The Debye temperature was to come to 325 K, within 10 K, for one of 13 crystals of the Cu3Au type. The candidates were calculated singly with LDA in SIESTA 5.4.2. The table below lists the known mean atomic mass of each candidate.

```
candidate  mean atomic mass (u)
Ni3Pt                      92.8
NiPt3                     161.0
ZnAu3                     164.1
TaFe3                      87.1
PdPt3                     172.9
PtW3                      186.7
Mg3P                       26.0
ScSi3                      32.3
HfZn3                      93.7
TaZn3                      94.3
TiZn3                      61.0
Mg3Sn                      47.9
FeNi3                      58.0
```

Earlier results for crystals of the Cu3Au type showed that those with a higher mean atomic mass mostly had a lower Debye temperature. This guided the choice of candidates.

For TaFe3, the first candidate, the Debye temperature came out as 427 K. Being too high, the result pointed to a higher mean atomic mass. ZnAu3 (164.1 u) was calculated next and gave 173 K. The value was below the target. A lower mean atomic mass was needed, and Ni3Pt, at 92.8 u, gave 420 K. The result was too high. Next came NiPt3, with a higher mean atomic mass of 161.0 u, which gave 322 K. That result was within the tolerance, and the search among the crystals ended with this one.